Screening crystals with the cubic perovskite structure that contain oxygen by band gap

Using the unnamed code with PBEsol, candidates from 14 crystals with the cubic perovskite structure that contain oxygen are calculated one by one until the band gap matches 1.74 eV within 0.09 eV. For each candidate, the shortest interatomic distance was obtained in earlier calculations. The values are collected here.

```
candidate,shortest distance (Å)
LaNiO3,1.890
PbZrO3,2.071
KTaO3,1.993
SrFeO3,1.891
CaVO3,1.877
KNbO3,1.993
PbGeO3,1.921
CrPbO3,1.913
BaSnO3,2.061
ZrSnO3,2.064
SrZrO3,2.065
SrMoO3,1.975
AgNbO3,1.975
CaTiO3,1.920
```

Earlier results for crystals with the cubic perovskite structure that contain oxygen show that those with a larger shortest interatomic distance mostly have a larger band gap, and this guides the choice.

Starting with BaSnO3, the result is 0.86 eV.

The result is too low, so the search moves to a larger shortest interatomic distance. For PbZrO3, with 2.071 Å, the value is 2.34 eV.

Since the result is too high, we pick a crystal with a smaller shortest interatomic distance, namely ZrSnO3 (2.064 Å), and get 1.69 eV.

That is within the tolerance, so this crystal is the answer, found after three runs.